I am looking for the biaxial strain in the (0001) plane at which the band gap of GaInSe2 (P3m1) comes to 0.79 eV (within 0.02 eV), using r2SCAN+D3(BJ) in GPAW. I have set up calculations at -0.75, 0, +0.75 and +1.5 % only. Settings between these values are not possible.

My first calculation was at 0 %. The result is 0.95 eV.

This is too high. One run does not tell me which direction to go, so I made a second run at +0.75 %, which gives 0.80 eV. That result, 0.80 eV at +0.75 %, is close enough to 0.79 eV, and the search ends here after two runs.